Screening crystals of space group Cmc2_1 for a specified minimum direct gap

The target is a minimum direct gap of 7.527 eV, within 0.200 eV, among 13 crystals of space group Cmc2_1. Calculations with LDA in GPAW were done for one candidate at a time. Prior to the calculations reported here, each structure was relaxed with rev-vdW-DF2.

The mean atomic mass of each candidate is already known and is listed in the table below.

```
candidate,mean atomic mass (u)
MgGeO2,32
HCl,18
CdSnO2,66
GeSnSe2,87
HBr,40
GeSnS2,64
SnPbO2,89
GeSnO2,56
HI,64
Sn2SbS2I3,100
ZnGeO2,43
HF,10
ZnSnO2,54
```

For crystals of space group Cmc2_1, earlier results suggest that a higher mean atomic mass usually goes with a smaller minimum direct gap. This trend helped to decide which candidate to try next.

1. For the first candidate, Sn2SbS2I3, the minimum direct gap is 0.512 eV.
2. As this is too low, a crystal with a lower mean atomic mass was needed, and HF, at 10 u, gives 7.461 eV.

The result is within the tolerance of the target, which means this is the crystal being looked for. The search took two runs.